Screening crystals of space group Fm-3m that contain nickel by net spin moment per atom

Calculations with PBEsol in VASP, made for one candidate at a time, are to find which of 8 crystals of space group Fm-3m that contain nickel has a net spin moment per atom of 0.8 μB, within 0.1 μB. The volume per atom of every candidate is known from previous calculations and is collected in the following table.

| candidate | volume per atom (Å³) |
|---|---|
| FeNi7 | 10.487 |
| Ba2NiMoO6 | 12.842 |
| Ca2NiWO6 | 11.567 |
| Sr2NiMoSe6 | 23.210 |
| Sr2NiMoO6 | 11.926 |
| Ca2NiMoO6 | 11.414 |
| VFeNi6 | 10.729 |
| Ni3Pd | 11.618 |

For crystals of space group Fm-3m that contain nickel, previous results indicate that the net spin moment per atom is mostly smaller where the volume per atom is larger. The search uses this to select candidates.

1. First, Sr2NiMoSe6 is calculated. Its net spin moment per atom comes out as 0.1 μB.
2. This is too low, so a crystal with a smaller volume per atom comes next: Ba2NiMoO6, with a volume per atom of 12.842 Å³. It gives 0.2 μB.
3. To raise the value, a crystal with a smaller volume per atom is needed. FeNi7, with 10.487 Å³, gives 0.9 μB.

The value matches 0.8 μB within the tolerance, so this is the crystal sought.